The biaxial strain in the (001) plane at which ZrO2 (P4_2/nmc) reaches a chosen strain normal to the plane

Using PBEsol in VASP 6.6.1, we calculate the strain normal to the plane of ZrO2 (P4_2/nmc) at several values of the biaxial strain in the (001) plane until it reaches −0.5 %, within 0.1 %. Here the available settings are -2.4, -1.2, +1.2 and +2.4 %, and results exist for no others.

At −2.4 %, the first run gives a value of 1.2 %. The result up to now is too high. It is known that a crystal that is stretched in a plane usually gets thinner across it, so the setting should be changed in that sense, and we therefore try −1.2 %, obtaining 0.6 %. The linear estimate from the last two runs is about +1.0 %, so the next run is at the nearest available setting, +1.2 %. It gives −0.5 %. The result agrees with −0.5 % to within the tolerance, and no further runs are needed.